# Choice of pressure for a target band gap of KTi2BiO6 (P4/mmm)

The band gap of KTi2BiO6 (P4/mmm) should reach 1.93 eV, within 0.01 eV. The pressure needed for this is found by PBE calculations in ABINIT. The calculations use structures relaxed with PBEsol. The available settings are limited to 0, 2.5, 5 and 10 GPa.

A first run at 0 GPa gives 1.90 eV. With the value of the first run too low at the extreme setting, the search can proceed in one direction only. It continues with 2.5 GPa, giving 1.93 eV. The result meets the target of 1.93 eV within tolerance, so the search stops here, after two runs.